Tuning the pressure of Nb (fcc) by volume per atom

Goal: a pressure of −10.4 GPa for Nb (fcc), within 1.0 GPa, set by volume per atom. All runs are BLYP calculations in the unnamed plane-wave code. Permitted settings for the runs are 17.942, 18.721, 18.922, 19.502, 20.282, 21.062 and 21.842 Å³. Intermediate values are not available.

At 18.721 Å³, the result is 6.3 GPa.

The value is too high. Since a smaller volume means a higher pressure, the next run uses 18.922 Å³, which gives 4.1 GPa.

From a straight line through the last two points, the target lies near 20.25 Å³. At 20.282 Å³, the nearest setting, the result is −5.7 GPa.

The last two runs, joined by a straight line, meet the target at roughly 20.93 Å³. The next run is at 21.062 Å³: −10.1 GPa.

This is close enough to −10.4 GPa. The search is complete.